**A target band gap among crystals that contain magnesium**

We have 10 crystals that contain magnesium and want the one whose band gap is 2.878 eV, within 0.100 eV. Each candidate gets its own PBE calculation in Quantum ESPRESSO 7.5, one after another. The starting point is a set of structures relaxed with PBEsol, a different method from the one behind these results.

To guide the choice, this is the mean atomic mass of every candidate, already known:

```
candidate,structure,mean atomic mass (u)
MgCd3O4,Amm2,53.19
MgSb2,P2_1/m,89.27
MgHfO3,R3c,50.16
MgNi4Ge,P-6m2,55.28
Mg5ZnO6,Cmmm,23.57
Lu4MgHgS8,F-43m,84.38
Mg4Se3S,Pm,45.77
MgZn5O6,R3,37.27
Mg3CdTe2SeS,Pmm2,68.94
Mg4Zn4Se3S5,R3m,47.25
```

Earlier results for crystals that contain magnesium show that a higher mean atomic mass mostly goes with a smaller band gap, and we use that to pick the next candidate. Our first pick is MgCd3O4. It comes out at 0.360 eV. We're below the target, so we pick Mg5ZnO6, whose mean atomic mass of 23.57 u is lower. That gives 2.936 eV. That settles it: this crystal is the one we were looking for.